Here the search runs over 10 crystals that contain silicon, seeking a density of states near the Fermi level of 0.24 states/eV per atom within 0.01 states/eV per atom. We compute one candidate at a time, with vdW-DF3-opt1 in Quantum ESPRESSO.

The candidates and their known mean atomic masses are as follows.

```
candidate             mean atomic mass (u)
Ni2SiGe (P2_1)                        54.5
TiSi2 (Fddd)                          34.7
HfTaSi (Fmmm)                        129.2
NiPd2IrSi4 (Pm)                       72.0
TaNbSi (Fmmm)                        100.6
CoNiPd2Si4 (Pm)                       55.4
WSi2 (Fddd)                           80.0
NiPd2RuSi4 (Pm)                       60.6
Pt2Si (antifluorite)                 139.4
Pd2Si (antifluorite)                  80.3
```

In earlier results for crystals that contain silicon, candidates with a higher mean atomic mass have mostly had a higher density of states near the Fermi level, which points the search in a useful direction.

Our first choice is HfTaSi. Its density of states near the Fermi level is 0.55 states/eV per atom.

To bring the value down, we pick NiPd2RuSi4, whose mean atomic mass of 60.6 u is lower. This yields 0.24 states/eV per atom.

The search is therefore over: this crystal meets the requirement.